### Which of the crystals that contain calcium has the wanted formation energy

Goal: among 12 crystals that contain calcium, find one whose formation energy is -0.75 eV/atom within 0.10 eV/atom. Method: PBEsol calculations in GPAW 26.7.0, one candidate after another. From earlier calculations, the mean nearest-neighbour distance of every candidate is already known:

```
candidate           mean nearest-neighbour distance (Å)
Ca2PH (P3m1)                                      2.512
CaBe2Ge2 (P4/nmm)                                 2.475
CaZrAl2O6 (P4/mmm)                                1.971
CaGa2CdPd (P4/nmm)                                2.678
CaMnFeP2 (I-4m2)                                  2.367
CaMg2ZnCd2O6 (Cm)                                 2.024
CaMgF4 (P4/mmm)                                   2.216
Ca2SnSb (Amm2)                                    3.094
CaZrCuO4 (I4mm)                                   2.029
CaZn2 (P6/mmm)                                    2.749
SrCaRu2O6 (Fm-3m)                                 2.104
CaTi2SnO6 (Fm-3m)                                 2.099
```

Earlier results for crystals that contain calcium show that those with a larger mean nearest-neighbour distance mostly have a higher formation energy. This rule guides the choice of the next candidate.

Starting with CaGa2CdPd, we obtain -0.55 eV/atom. To lower the result, we choose a smaller mean nearest-neighbour distance. The candidate Ca2PH (2.512 Å) gives -0.82 eV/atom. The result lies within the tolerance around the target, which makes this crystal the answer to the search.